TaNi2 (I4/mmm): setting the lattice parameter c by varying the pressure

The question is at which pressure the lattice parameter c of TaNi2 (I4/mmm) reaches 7.706 Å, within 0.004 Å. This is answered by calculations with PET-OMAD-S in UPET. Only a fixed set of settings can be used for the runs, namely 0, 3, 6 and 9 GPa.

The initial run was done at 0 GPa and yields 7.795 Å. The value so far is too high. Since pressure usually shortens the lattice parameters, the next run uses 3 GPa, which gives 7.764 Å. The linear estimate based on the last two points is about 8.6 GPa. Since 9 GPa is the nearest setting that can be used, it was run next and yields 7.706 Å. With this, the tolerance is satisfied and the search was stopped.